The aim is to find the strain along [0001] under uniaxial stress at which Si3Ge3N8 (R3) has a band gap of 2.823 eV (within 0.002 eV), using PBE calculations carried out with CP2K. At -0.75, 0, +0.75 and +1.5 %, and at no other setting, runs could be performed.

A value of 2.759 eV is obtained in the first run, at +0.75 %. Because the value is too low and one point alone gives no direction, the next run is placed at -0.75 %. It yields 2.829 eV. Since the results at -0.75 % and +0.75 % bracket the target, 0 % is tried next. It gives 2.823 eV. The result meets the target of 2.823 eV within the tolerance, which ends the search.